The question is at which strain along [111] under uniaxial stress the maximum zone-centre phonon frequency without LO shift of TiN (rock salt) reaches 542.3 cm⁻¹, within 0.4 cm⁻¹. I answer it with MEAM calculations in LAMMPS. I can run the calculations at 0, +0.8, +1.6 and +2.4 % and at no other settings.

Starting at 0 %, I get a value of 545.0 cm⁻¹. The first run was made at an extreme of the available settings, and the value obtained was too high. Only the settings on one side therefore remain, and +1.6 % is taken next. It gives 539.6 cm⁻¹. Drawing a straight line through the last two results, I expect the target near +0.80 %. I run the nearest available setting, +0.8 %, and get 542.3 cm⁻¹. It falls within the tolerance, which ends the search after three runs.